**Adjusting biaxial strain in the (0001) plane to reach a target in-plane stress in Ti2TaWN4 (P3m1)**

This search looks for the biaxial strain in the (0001) plane that brings the in-plane stress of Ti2TaWN4 (P3m1) to 20.9 GPa within 2.0 GPa. All runs use PBEsol in VASP 6.6.1. For now, the runs are limited to the settings -3, -1.5, +1.5 and +3 %.

At -3 %, the first result is -25.9 GPa. The value so far is too low. Because more stretching needs more tensile stress, the next run uses -1.5 %, which gives -12.2 GPa.

Using a straight line through the two latest results gives about +2.1 %, and the run at +1.5 %, the nearest setting, gives 10.6 GPa. From the last two runs, a straight line puts the target at about +2.9 %. Closest to that is +3 %, with a result of 20.0 GPa. With this result inside the tolerance, no further runs are needed.